Target: a band gap of 1.634 eV for SrTe (rock salt), within 0.009 eV. The setting varied is biaxial strain in the (001) plane, and each run uses WC in FLEUR. The geometries used were relaxed with PBEsol in advance. Calculations are restricted to -1.5, 0, +1.5 and +3 %, with no values in between.

At 0 %, the first result is 1.578 eV.

This is too low, and one run does not show which way to move, so a second run is made at +1.5 %. It gives 1.629 eV.

That meets the target of 1.634 eV within the tolerance, and the search stops after two runs.